The question is which of 13 crystals of space group P2_1/m has a density of 7.000 g/cm³, within 0.100 g/cm³. I calculated candidates one at a time using MACE-MPA-0+D3(BJ) in MACE 0.3.16.

The candidates, with their known mean atomic mass:

| candidate | mean atomic mass (u) |
|---|---|
| MoSe2 | 84.6 |
| ZrTiS4 | 44.6 |
| BaCSNCl | 46.2 |
| ZrTiSe4 | 75.8 |
| Ge2SnN4 | 45.7 |
| CsPH2O4 | 28.7 |
| RbHfAgTe3 | 125.8 |
| ZrTiO4 | 33.8 |
| AuSO3 | 55.4 |
| ZnSnO2 | 54.0 |
| Hf2TeSe3 | 120.2 |
| ZrS3 | 46.9 |
| BaSeO3 | 52.9 |

In earlier results for crystals of space group P2_1/m, the density is mostly higher when the mean atomic mass is higher. This trend guides the choice.

The search starts at AuSO3, whose density is 6.381 g/cm³. Below the target, so I went to a higher mean atomic mass. ZrTiSe4 (75.8 u) gives 5.899 g/cm³. ZrTiSe4 did not follow the rule of thumb and moved away from the target, so mean atomic mass alone does not decide it. The search goes on. Since the result is below the target, I picked MoSe2, with a higher mean atomic mass of 84.6 u. Its result is 6.948 g/cm³. This is the crystal I was looking for, so the search ends here.